Screening crystals of space group P4/mmm that contain nitrogen for a chosen density

Runs with r2SCAN in the unnamed code are used to find a crystal with a density of 3.896 g/cm³, within 0.200 g/cm³. There are 13 crystals of space group P4/mmm that contain nitrogen to choose from, and they are calculated one at a time. The mean atomic mass is known for all candidates. The table lists it.

| candidate | mean atomic mass (u) |
|---|---|
| HfNbMo2N4 | 64.9 |
| ScInN2 | 46.9 |
| ScHfN2 | 62.9 |
| Hf2CN | 95.7 |
| ScZrN2 | 41.0 |
| Zr2CN | 52.1 |
| Zr3TiN4 | 47.2 |
| Zr2AsN | 67.8 |
| Sc2CN | 29.0 |
| ZrHfCN | 73.9 |
| Ga2Ni2N | 54.2 |
| ScTiN2 | 30.2 |
| YAlN2 | 36.0 |

For crystals of space group P4/mmm that contain nitrogen, earlier results link mean atomic mass and density. A higher value of one mostly comes with a higher value of the other. The choice of candidates follows this. The search starts with YAlN2. The result is 4.944 g/cm³. The target is lower than this. A lower mean atomic mass is needed. Sc2CN, with 29.0 u, yields 3.988 g/cm³. This is within the tolerance. This crystal is the one sought.